**Adjusting share of Lu replaced by La to reach a chosen Young's modulus in CsLuS2 (R-3m)**

Goal for CsLuS2 (R-3m): find the share of Lu replaced by La that gives a Young's modulus of 74 GPa, to within 1 GPa. Runs are done in the unnamed plane-wave code at the PBEsol level. We can set up runs at 0, 33.3, 66.7 and 100 % and at no other setting.

Beginning with 100 %, the value comes out at 55 GPa. Too low on the first run, which already used an extreme setting. The remaining choices all lie on one side. Trying 33.3 %: 65 GPa. The step helped but fell short. Next is 0 %, with 74 GPa. This meets the target of 74 GPa. Search ends.